For GaInTeSe (P2/m), a lattice parameter b of 4.216 Å is wanted, within 0.003 Å. The pressure that gives it is found from PET-OMat-S calculations in UPET 0.3.1. Runs are possible only at 0, 1, 2 and 3 GPa.

The starting point is 0 GPa. There, 4.236 Å is found.

The present value is too high. The side to search is set by a known relation: pressure usually shortens the lattice parameters. Accordingly 2 GPa is used. It yields 4.192 Å.

The last two runs are joined by a straight line. It meets the target at about 0.9 GPa. At 1 GPa, the nearest setting, 4.214 Å is found.

This lies within the tolerance of the target. The search is finished after three runs.